# Band gap across crystals of space group R32: progress toward a match

Which of 8 crystals of space group R32 has a band gap of 1.89 eV, within 0.06 eV? To answer this, we calculated the band gap of the candidates one at a time, with AM05 in SIESTA 5.4.2. The geometries entering these calculations come from an earlier relaxation with r2SCAN.

Below, each candidate appears with its mean atomic mass, which was available from the outset.

| candidate | mean atomic mass (u) |
|---|---|
| GaInO3 | 47 |
| SrTiGa2O6 | 37 |
| SrTiAl2O6 | 29 |
| AlGaO3 | 29 |
| SrTiBi2O6 | 65 |
| TaNbAg2O6 | 59 |
| Nb3Pt2Mo3 | 120 |
| SrSc2TiO6 | 32 |

Within crystals of space group R32, earlier results show the mean atomic mass and the band gap moving in opposite directions for the most part, with a higher mean atomic mass mostly meaning a smaller band gap, and this informed the order of the search.

We began with SrSc2TiO6 and obtained a band gap of 2.27 eV. With the value above the target, we moved to SrTiGa2O6, whose mean atomic mass of 37 u is higher, and found 1.94 eV. This is the crystal that was sought, so the search ended here after two runs.